### Search for a target band gap among crystals of four elements

Which of 11 crystals of four elements has a band gap of 2.283 eV, within 0.090 eV? The band gap is calculated for one candidate at a time with B3LYP in VASP 6.6.1. Before these calculations, the structures were relaxed with LDA. The table lists the known mean atomic mass of every candidate.

```
candidate            mean atomic mass (u)
Mg2CdHg2Se5 (I-4m2)                 95.71
Mg2Cd2SeS3 (Pmm2)                   56.07
ZnCd3Te2Se2 (Cmm2)                 101.97
Mg2CdHg2S5 (I-4m2)                  72.25
Al3GaAsP3 (R3m)                     39.81
Mg2CdHg2Te5 (I-4m2)                120.02
Zr2HfTiO8 (Immm)                    44.73
SiGeSn2O8 (Immm)                    38.84
Hf2SiGeO8 (C2/m)                    48.81
Mg3Cd4HgSe8 (Pm)                    84.68
Zr2TeSO2 (P2_1)                     62.35
```

In earlier results for crystals of four elements, those with a higher mean atomic mass mostly showed a smaller band gap. Candidates are chosen with this in mind.

1. Calculation begins with Zr2HfTiO8, whose band gap is 4.466 eV.
2. To lower the result, ZnCd3Te2Se2, with a higher mean atomic mass of 101.97 u, is calculated next: 1.901 eV.
3. From the last two results, a linear estimate gives a mean atomic mass of about 93.45 u. The closest candidate left is Mg2CdHg2Se5 (95.71 u), which gives 1.709 eV.
4. Mg2CdHg2Se5 moves the result away from the target, so more than mean atomic mass matters. Since the value is too low, Mg3Cd4HgSe8 follows, with its lower mean atomic mass of 84.68 u. The result is 2.252 eV.

It is thus the crystal sought, found after four runs.